The task is to find the biaxial strain in the (0001) plane at which the c-axis Drude plasma energy of Ti2Ga (P6_3/mmc) reaches 4.62 eV, within 0.04 eV. Calculations with PBEsol in the unnamed plane-wave code answer it. Only -4.5, -3, -1.5 and 0 % can be used. Other settings are not available for runs.

At 0 %, the first calculation gives 4.86 eV. The first run used the setting at one end of the range. Its value was too high. Only settings on one side remain. The next run uses -1.5 %. It gives 4.60 eV. This is within the tolerance. The search ends. Between the runs, interpolation places exactly 4.62 eV at roughly -1.38 %.